For WMoSe2S2 (P-6m2), the biaxial strain in the (0001) plane is sought at which the mean nearest-neighbour distance comes to 2.4847 Å, with a tolerance of 0.0010 Å. Each run uses PET-OMat-S+D3(BJ) as implemented in UPET. The available runs are restricted to the settings 0, +1, +2 and +3 %.

A first calculation at 0 % gives 2.4685 Å.

As the current value is too low and stretching a crystal usually moves its atoms apart, the search moves to +1 %. The result there is 2.4749 Å.

The last two results, joined by a straight line, reach the target at roughly +2.5 %. At +3 %, the nearest available setting, the result is 2.4889 Å.

A linear estimate from the last two runs places the target near +2.4 %. The closest setting available, +2 %, yields 2.4817 Å.

No setting meets the tolerance. The target of 2.4847 Å lies between the results for the neighbouring settings +2 % and +3 %, but neither is close enough. The nearer of the two is +2 %, with 2.4817 Å. Linear interpolation between the two results reaches the target at about +2.4 %.